The aim was to find, among 13 crystals that contain mercury, one whose band gap is 0.963 eV to within 0.050 eV, calculating candidates one after another with PBE in GPAW 26.7.0. From earlier calculations, the candidates have the following values of formation energy.

```
candidate	formation energy (eV/atom)
Ba3Mg2HgB3O9F3 (R3)	-2.69
GaHgTeSe (C2)	-0.22
HgPb2Te3 (Immm)	-0.25
Cu2HgSiTe4 (I-42m)	-0.13
Zn5Hg3S8 (P3m1)	-0.55
CdHgSeS (R3m)	-0.43
Cd3HgS4 (Pm)	-0.54
Hg2SeS (P3m1)	-0.21
Zn3CdHgSe5 (Imm2)	-0.59
Mg3HgSe2S2 (P3m1)	-1.03
Hg3Bi2 (Pn-3m)	0.21
KCuHgI4 (P222)	-0.71
NaAuHg (P-6m2)	-0.26
```

The choice is guided by earlier results for crystals that contain mercury, in which a higher formation energy mostly came with a smaller band gap.

The search began with Cd3HgS4, with a result of 0.648 eV. The value is below the target, and the next candidate therefore has a lower formation energy. For KCuHgI4, with −0.71 eV/atom, the result is 0.970 eV. The target, 0.963 eV, is thus matched within the tolerance, and the search ends with this crystal after two runs.